Picking a crystal by shear modulus from crystals of three elements

Aim: find which of 10 crystals of three elements reaches a shear modulus of 59 GPa, give or take 2 GPa. Method MACE-MPA-0, program MACE, one crystal at a time. The volume per atom of every candidate is known from earlier calculations. I list them here.

| candidate | structure | volume per atom (Å³) |
|---|---|---|
| NbCo4Mo | F-43m | 12.4 |
| CoPt2Si6 | Immm | 15.2 |
| MgHg3S4 | Pm | 26.1 |
| PdPtGe2 | P2_1/c | 16.6 |
| Nb3CO2 | P-3m1 | 11.3 |
| ZrWN | P3m1 | 13.8 |
| GeSn3O8 | P2/m | 11.8 |
| Sc2Si2O7 | C2/m | 11.9 |
| Al3CuPt4 | P3m1 | 14.9 |
| Ti2CoCu | P4/mmm | 13.9 |

Among crystals of three elements, a larger volume per atom has mostly gone with a lower shear modulus in earlier results, so I let the volume per atom guide my choice.

I begin with ZrWN and get 43 GPa.

The result is too low. Next is Nb3CO2, with a volume per atom of 11.3 Å³, which is smaller. It gives 58 GPa.

It matches 59 GPa within the tolerance, so this is the crystal I wanted.